Calculations with rSCAN in VASP are used, one candidate at a time, to find which of 11 crystals that contain aluminium reaches a formation energy of -3.61 eV/atom, allowing 0.07 eV/atom.

The following table gives, for each candidate, the volume per atom obtained in earlier calculations.

| candidate | structure | volume per atom (Å³) |
|---|---|---|
| ScAlGa2N4 | Pm | 11.85 |
| AlGaBiAs | Pmm2 | 27.35 |
| AlMoN2 | P3m1 | 11.08 |
| ScAlN2 | P4/mmm | 10.00 |
| ScAlO3 | R3c | 9.71 |
| SrAl2Si2 | P-3m1 | 22.53 |
| AlSb | zinc blende | 29.54 |
| LiAl2Pd | Heusler | 13.91 |
| AlSbO4 | P3_221 | 15.25 |
| AlSb | wurtzite | 29.54 |
| AlWN2 | P3m1 | 11.00 |

Earlier results for crystals that contain aluminium point to a tendency for the formation energy to be higher when the volume per atom is larger, and the search makes use of this.

Starting with AlSbO4, the calculation gives -2.13 eV/atom.

Since the result lies above the target, the next candidate should have a smaller volume per atom. The crystal ScAlO3, with 9.71 Å³, gives -3.60 eV/atom.

The result lies within the allowed deviation from the target, and this crystal ends the search.